# On the strain along [0001] under uniaxial stress needed for a given phonon-limited electron mobility at 300 K across the stress in Al4C3 (R-3m)

For Al4C3 (R-3m), the aim is a phonon-limited electron mobility at 300 K across the stress of 352.96 cm²/(V s), within 2.00 cm²/(V s), and the strain along [0001] under uniaxial stress needed for it is sought through calculations with PBEsol in Quantum ESPRESSO 7.5. For the mobility, the bands were fitted to HSE06 in VASP, and the electron–phonon couplings come from a GGA in Quantum ESPRESSO. Runs could be performed at 0, +0.8, +1.6 and +2.4 % and at no other settings.

The search begins at 0 %, which gives 311.52 cm²/(V s).

With the first run placed at the extreme end of the range and its result too low, the search could only move in one direction. +1.6 % was therefore tried next, giving 351.81 cm²/(V s). Since this is within the tolerance of the target value, the search was complete after two runs.